Search over share of Sn replaced by Ge for a given transverse speed of sound of Si3Sn (P3m1)

Task: set the share of Sn replaced by Ge so that the transverse speed of sound of Si3Sn (P3m1) is 3.79 km/s, within 0.05 km/s. Method: MACE-MPA-0. Program: MACE 0.3.16. Calculations can be done at 0, 33.3, 66.7 and 100 % and at no other setting.

At 33.3 %, the first run gives 3.36 km/s. Too low. With one run, the way to go is unclear. The second run, at 66.7 %, gives 3.78 km/s. The result is close enough to the target. No further run is needed.